### Setting the minimum direct gap of PbSe (rock salt) by thickness of a film with (110) faces

I ran LDA in Quantum ESPRESSO 7.5 to find the thickness of a film with (110) faces at which PbSe (rock salt) reaches a minimum direct gap of 1.108 eV. The tolerance was 0.040 eV. Before these calculations, the structures were relaxed with PBE. Any run would have to use one of 4.4, 8.8, 13.2 and 17.6 Å.

Starting at 4.4 Å, I got 1.633 eV. My first run sat at the very end of the available settings. Its value came out too high. So the search can only move in one direction. I ran 13.2 Å next. The result is 0.881 eV. The results at 4.4 Å and 13.2 Å bracket the target. The next run was at 8.8 Å, in between, and gives 1.124 eV. That result meets the target within the tolerance. No further runs are needed.